Finding the share of Ge replaced by Sn at which Si2Ge (C2/m) reaches a target mean nearest-neighbour distance

The task is to bring the mean nearest-neighbour distance of Si2Ge (C2/m) to 2.423 Å, within 0.003 Å, by changing the share of Ge replaced by Sn. Each run is a PET-OMat-S calculation in UPET. We can only run the calculation at 0, 25, 50, 75 and 100 %. No other settings are available.

We begin with 25 % and obtain 2.395 Å. This lies below the target. A second run at 75 % shows the direction. It gives 2.425 Å.

That is within the tolerance, so the search stops here. To hit 2.423 Å exactly, the setting would be about 71.7 %, interpolated between the runs.